The task is to find, among 15 crystals of space group C2, a crystal with a Debye temperature of 540.61 K, within 10.00 K. Each candidate is calculated in turn with PET-OMAD-S in UPET. The table below lists the volume per atom for every candidate, taken from earlier calculations.

| candidate | volume per atom (Å³) |
|---|---|
| Ta3Nb3P4N2 | 14.0 |
| Ta3NbP4 | 15.5 |
| Ge3Sn3N8 | 13.0 |
| ZrHf3Ta2N6 | 11.1 |
| TiNbSi3Ge | 14.5 |
| Hf2SiGe3 | 16.9 |
| BeAg2SiS4 | 18.8 |
| Zn2Si2As3P | 20.7 |
| Cu2IN | 19.3 |
| TaNbC2 | 11.0 |
| W3Mo5 | 15.5 |
| Zn2Sn2SbP3 | 24.1 |
| ZnHgSnSe2S2 | 25.2 |
| Zn4SiSn3P8 | 21.4 |
| Ti2WSi3Ge3 | 14.4 |

Earlier results for crystals of space group C2 show that those with a larger volume per atom mostly have a lower Debye temperature. We use this to guide the choice.

The search begins with Ti2WSi3Ge3, which gives 515.63 K. Too low. We move to Ge3Sn3N8, whose volume per atom is smaller at 13.0 Å³, and get 396.91 K. The rule of thumb does not hold for Ge3Sn3N8, whose result moved away from the target. Other factors besides the volume per atom matter, so we carry on. Since the result is below the target, we pick a crystal with a smaller volume per atom, namely TaNbC2 (11.0 Å³). It gives 533.86 K. That matches the target of 540.61 K, so this is the crystal we were looking for, found after three runs.